Which of 12 crystals of space group P-43m that contain selenium reaches a Young's modulus of 39 GPa, within 1 GPa? To answer this, I computed the Young's modulus of one candidate at a time with PET-OMAD-S in UPET 0.3.1.

The mean nearest-neighbour distance of every candidate is known from earlier calculations and is given in the following table.

| candidate | mean nearest-neighbour distance (Å) |
|---|---|
| Hg4TeSe3 | 2.685 |
| Hg3PbSe4 | 2.700 |
| Cd3HgSe4 | 2.637 |
| Zn4Te3Se | 2.535 |
| ZnCd3Se4 | 2.524 |
| Cd4TeSe3 | 2.664 |
| Na7LiSe4 | 2.870 |
| Hg4SeS3 | 2.561 |
| Mg4TeSe3 | 2.608 |
| K7NaSe4 | 3.227 |
| KNa7Se4 | 2.956 |
| Mg3BeSe4 | 2.378 |

For crystals of space group P-43m that contain selenium, previous results indicate that the Young's modulus is mostly lower when the mean nearest-neighbour distance is larger. This guided my selection.

I began with Zn4Te3Se and found a Young's modulus of 62 GPa.

That is too high. Moving to a larger mean nearest-neighbour distance, I calculated KNa7Se4, whose mean nearest-neighbour distance is 2.956 Å, and found 29 GPa.

A straight line through the last two results puts the target at a mean nearest-neighbour distance of about 2.828 Å. Of the remaining candidates, Na7LiSe4 comes closest, at 2.870 Å, and it gave 35 GPa.

This is too low, so I turned to a crystal with a smaller mean nearest-neighbour distance: Hg3PbSe4, whose mean nearest-neighbour distance is 2.700 Å. It gave 15 GPa.

The calculation for Hg3PbSe4 departs from the rule of thumb, moving away from the target. Other factors besides the mean nearest-neighbour distance evidently play a role. I proceeded with the search. Since the result is below the target, the next candidate was Mg4TeSe3, with a smaller mean nearest-neighbour distance of 2.608 Å. This gave 30 GPa.

A linear estimate from the last two results places the target near a mean nearest-neighbour distance of 2.553 Å. The nearest remaining candidate is Hg4SeS3, with 2.561 Å, which gave 38 GPa.

This matches the target of 39 GPa within the tolerance, so the search ended here after six runs.